**Target effective hole mass: a search among crystals that contain tin**

Among 11 crystals that contain tin, we want one whose effective hole mass is 0.42 mₑ, within 0.10 mₑ. The effective hole mass is calculated for each candidate in turn, with PBEsol in CP2K. The geometries were taken as relaxed with r2SCAN, a different method from the one used for these results. Here is the minimum direct gap of each candidate, taken from earlier calculations:

| candidate | structure | minimum direct gap (eV) |
|---|---|---|
| KYSn2O6 | Amm2 | 2.006 |
| NaScSn2O6 | P4/mmm | 2.230 |
| Ti3SnPb2O9 | P4/mmm | 1.274 |
| Hf2SiSnO8 | I-4m2 | 3.552 |
| Ag3SnP7 | P2_1/m | 0.598 |
| Ge3Sn3N8 | R-3m | 0.586 |
| Sr3HfSn2O9 | P4/mmm | 2.262 |
| K2SnPbO4 | P-6m2 | 1.241 |
| ZnSi2SnO6 | C2/c | 3.285 |
| ZrSn2Pb3O9 | Pmm2 | 1.819 |
| GaSnBO4 | Pnma | 3.057 |

The choice is guided by earlier results for crystals that contain tin, where a larger minimum direct gap usually came with a larger effective hole mass. First up is Sr3HfSn2O9, with an effective hole mass of 1.35 mₑ. That is too high, so we move to a crystal with a smaller minimum direct gap: KYSn2O6, at 2.006 eV. It gives 1.43 mₑ. The result for KYSn2O6 goes the opposite way from what the rule of thumb suggests. Clearly more than minimum direct gap is at play here. We keep going. Since the value is too high, we try ZrSn2Pb3O9, which has a smaller minimum direct gap of 1.819 eV. Result: 0.71 mₑ. Above target, so on to Ti3SnPb2O9, where the minimum direct gap is smaller (1.274 eV). It gives 0.42 mₑ. The search is done, since this crystal is the match. Total: four runs.